Candidates: 14 crystals that contain molybdenum. Target minimum direct gap 1.508 eV ± 0.020 eV. One calculation per candidate, HSE06@PBE, GPAW 26.7.0. Relaxation was done separately, with PBE+D3(BJ). Mean atomic mass of each candidate, already known:

| candidate | structure | mean atomic mass (u) |
|---|---|---|
| WMoSe2S2 | P-6m2 | 84 |
| W3MoSe4S4 | Pmm2 | 91 |
| W3MoSe4S4 | Pm | 91 |
| WMoSe3S | Pmn2_1 | 91 |
| WMo2Se3S3 | Cm | 79 |
| Mo2SeS3 | P2/m | 61 |
| WMoTeSe3 | Pmn2_1 | 107 |
| W3MoTe2Se6 | Pmm2 | 115 |
| W3MoSe8 | Pmm2 | 107 |
| Mo4Se3S5 | Pm | 65 |
| Mo2SeS3 | P2_1/m | 61 |
| Mo3Se2S4 | Cm | 64 |
| MoSeS | C2/m | 69 |
| MoTeS | P6_3mc | 85 |

Earlier results for crystals that contain molybdenum show that a higher mean atomic mass mostly goes with a smaller minimum direct gap. This guides the choice of candidates here.

Run 1, Mo3Se2S4: minimum direct gap 1.665 eV. Above target. The next candidate, WMo2Se3S3, has a higher mean atomic mass of 79 u and returns 1.943 eV. WMo2Se3S3 moved the result away from the target, against the rule of thumb. Mean atomic mass does not decide alone. Search continues. Since the value exceeds the target, a candidate with a higher mean atomic mass is chosen, namely WMoTeSe3 (107 u). The calculation yields 1.339 eV. This is too low, so the next candidate has a lower mean atomic mass: W3MoSe4S4 (Pmm2), with 91 u. It gives 1.504 eV. That meets the target of 1.508 eV, so this crystal is the one looked for. Stopped after four runs.